Runs with EAM in LAMMPS 22 Jul 2025 determine the strain along [100] under uniaxial stress at which FeNi2Pt (Pmma) has a volume per atom of 11.699 Å³, within 0.006 Å³. Only the settings -2.4, -1.2, 0, +1.2 and +2.4 % are available for this search.

At 0 %, the first calculation gives 11.651 Å³.
So far the result is too low, and stretching a crystal usually gives it more volume. The next run therefore uses +2.4 % and yields 11.699 Å³.
The search stops at +2.4 %, which gives 11.699 Å³ and so meets the target. It needed two runs.